Using PET-OMat-S in UPET, the formation energy is calculated for one candidate after another, in order to find which of 14 crystals that contain tantalum reaches -0.763 eV/atom within 0.030 eV/atom.

For each candidate, the mean nearest-neighbour distance has already been calculated. The values are as follows.

```
candidate,structure,mean nearest-neighbour distance (Å)
TaNb3P4,C2,2.543
TaW2Mo,Cmm2,2.744
TiTaAl2,P2/m,2.866
Zr3TaSi8,C222,2.624
Ta3Mo3C4,P3m1,2.160
Ta6AlNi,Pm-3,2.632
TaCoRuMo,Pmmm,2.699
Ti2Ta2Si3Ge,Pm,2.667
TiTa2C2,R-3m,2.171
Ta3Si5Ge,C2,2.586
Ti3TaSi8,C222,2.542
ZrTaGe2,Immm,2.690
Ta3AlC2,P6_3/mmc,2.298
HfTa3C4,Pmmm,2.247
```

The choice is guided by earlier results for crystals that contain tantalum: where the mean nearest-neighbour distance is larger, the formation energy is mostly higher as well.

For Zr3TaSi8, the first candidate, the calculation gives -0.523 eV/atom. Since the value is too high, a candidate with a smaller mean nearest-neighbour distance is chosen, namely Ti3TaSi8 (2.542 Å). The calculation gives -0.537 eV/atom. To lower the result, the search moves to a smaller mean nearest-neighbour distance: Ta3AlC2, with 2.298 Å, gives -0.600 eV/atom. The value is too high. Taking TiTa2C2 next, whose mean nearest-neighbour distance is 2.171 Å and thus smaller, gives -0.759 eV/atom. As this agrees with the target value of -0.763 eV/atom within the tolerance, this crystal is the one sought.